## Searching crystals of four elements for a chosen volume per atom

The goal is a volume per atom of 14.9 Å³, with a tolerance of 0.7 Å³, among 13 crystals of four elements. We work through them one by one with MACE-MPA-0 calculations in MACE. The table gives the mean atomic mass for each candidate, which we have already.

| candidate | structure | mean atomic mass (u) |
|---|---|---|
| Sr2ZrPbO6 | Fm-3m | 57.0 |
| HfVCN | P4/mmm | 63.9 |
| InAu2Sn2Sb | P-4m2 | 144.7 |
| AlIn2BSb4 | Cm | 94.3 |
| LuY3Zr4Hf8 | P-6m2 | 139.7 |
| BaAl2SnO6 | R3 | 40.6 |
| Fe2CoPtB4 | Pm | 51.1 |
| Ba2CoMoO6 | Fm-3m | 52.6 |
| ZrTeH2O6 | R-3 | 31.7 |
| CoPd3Si2Ge2 | Pm | 72.5 |
| LiRePb2O6 | Fm-3m | 70.4 |
| TiRuPb2O6 | I4/m | 65.9 |
| NaMgAlSe3 | C2/c | 51.9 |

So for crystals of four elements, the earlier results suggest a rule: when the mean atomic mass is higher, the volume per atom is mostly larger too. We use that to pick candidates. The first candidate is LiRePb2O6, which gives 12.9 Å³. The value is below the target, so we move to CoPd3Si2Ge2, with its higher mean atomic mass of 72.5 u. It gives 14.7 Å³. So this crystal is the match, and the search ends after two runs.